## The electron affinity of films that contain tin: locating a target value

We have 12 films that contain tin. We look for one with an electron affinity of 2.877 eV, within 0.100 eV. Each candidate is calculated separately with PBE, using CP2K. Start with what is known. Earlier calculations give the following band gaps for the candidates.

| candidate | crystal structure | film | band gap (eV) |
|---|---|---|---|
| K2Sn2SbAs(11-20) | P3m1 | 8.7 Å | 0.682 |
| Sr2TiSnO6(100) | I4/m | 5.7 Å | 2.905 |
| GeSnTeS(010) | Cm | 8.4 Å | 0.884 |
| SiGe2Sn(11-20) | R3m | 4.1 Å, H-capped | 1.855 |
| CdSnP2(11-20) | R3m | 4.2 Å | 1.391 |
| SnPbTeS(11-20) | R3m | 8.8 Å | 0.965 |
| Cs2SnI6(111) | Fm-3m | 13.9 Å | 0.395 |
| PtSnSe4(110) | Imma | 8.2 Å | 0.335 |
| Si3SnC4(11-20) | R3m | 6.4 Å | 0.448 |
| MgSn2O3(010) | P2_1/m | 4.0 Å | 2.025 |
| SiGe2Sn3(11-20) | P3m1 | 8.6 Å, H-capped | 0.701 |
| BaSn2PbO6(100) | I-42m | 11.7 Å | 0.697 |

What do earlier results tell us? For films that contain tin, the electron affinity is mostly smaller when the band gap is larger. We pick candidates with this in mind.

First we calculate BaSn2PbO6(100). This gives 5.133 eV.

We are too high. A crystal with a larger band gap should help. MgSn2O3(010) has 2.025 eV and gives 2.826 eV.

This crystal meets the target of 2.877 eV. We stop after two runs.